Selecting crystals that contain indium by their band gap: a worked example

This search goes through 11 crystals that contain indium to find one with a band gap of 1.490 eV, within 0.030 eV. Candidates are calculated one by one with HSE06+D3, using VASP 6.6.1. Each candidate's mean nearest-neighbour distance is known from earlier calculations. The values are:

| candidate | mean nearest-neighbour distance (Å) |
|---|---|
| In8Se5S3 (Cm) | 2.5656 |
| In2Bi2Te3S3 (Pm) | 2.7345 |
| InSbS (Pm) | 2.6152 |
| Mg2In2Te2S3 (P-3m1) | 2.5584 |
| In2TeSe (P-3m1) | 2.7376 |
| InBi3S6 (R3m) | 2.7062 |
| In2Sb2SeS (Pm) | 2.6387 |
| InBiTe3 (R3m) | 2.9880 |
| In2TeSe (P3m1) | 2.7391 |
| InS (P6_3/mmc) | 2.5152 |
| In8SeS7 (R3m) | 2.5257 |

Among crystals that contain indium, a larger mean nearest-neighbour distance mostly goes with a smaller band gap, as earlier results show. We use this to choose among the candidates.

1. We start with InS, which gives 1.776 eV.
2. Too high. Following the rule of thumb, we pick InSbS, with a larger mean nearest-neighbour distance of 2.6152 Å. The result is 1.484 eV.

No further crystals need to be checked, because this result is within the tolerance. This crystal is the one that was looked for.